For CsRbBi2F8 (P2/m), the biaxial strain in the (010) plane is varied until the in-plane stress comes within 0.060 GPa of 0.662 GPa. All runs use CHGNet 0.3.0 in the chgnet package. The choice of setting is limited to -1, -0.5, +0.5 and +1 %.

The first calculation is done at -0.5 %. It gives -0.286 GPa.

So far the result is too low. Since more stretching needs more tensile stress, the search moves to +1 %. The value there is 0.670 GPa. The search ends here, after two runs. The result is within the tolerance.